The question was which of 16 crystals that contain cadmium has a Debye temperature of 438.19 K, within 10.00 K. The Debye temperature had to be calculated with MACE-MPA-0+D3(BJ) in MACE for one candidate at a time. The mean atomic mass is already known for every candidate and is listed below:

\begin{tabular}{lrr}
\hline
candidate & structure & mean atomic mass (u) \\
\hline
LiAlCd2Te4 & I-42m & 96.1 \\
Zn2Cd2GePbO8 & Pmm2 & 54.5 \\
MgCd2HgTe4 & Cm & 120.0 \\
Zn4CdTeSe4 & Imm2 & 81.7 \\
Zn2Cd2TeSe2S & P3m1 & 84.1 \\
ZnCdGeO4 & Pmma & 44.9 \\
Cd3Hg3Se5S & P3m1 & 113.8 \\
Mg3Cd3Se5S & P3m1 & 69.8 \\
ZnCdPbO4 & Pmma & 64.1 \\
CaCdSn2O6 & R3 & 48.6 \\
CdCu2GeTe4 & I-4 & 102.8 \\
ZnCdHgTe3 & Cm & 126.9 \\
Sc4ZnCdO8 & F-43m & 34.7 \\
ZnCd2Te2S & P3m1 & 96.2 \\
Mg3CdO4 & Amm2 & 31.2 \\
Mg2ZnCdSe2S2 & C2/m & 56.1 \\
\hline
\end{tabular}

The search was guided by a trend seen in earlier results for crystals that contain cadmium, namely that a higher mean atomic mass mostly comes with a lower Debye temperature.

1. Starting with ZnCdHgTe3, I obtained a Debye temperature of 155.76 K.
2. To bring the value up, the next crystal needed a lower mean atomic mass. I took Mg2ZnCdSe2S2, with 56.1 u, and the result was 357.19 K.
3. As the value was too low, I moved to Sc4ZnCdO8, whose mean atomic mass of 34.7 u is lower. It gave 515.12 K.
4. On a straight line through the two latest results, the target corresponds to a mean atomic mass of about 45.1 u. Among the remaining crystals, ZnCdGeO4 is closest at 44.9 u. It gave 433.25 K.

That result identifies the crystal I was looking for, and no further candidates were examined.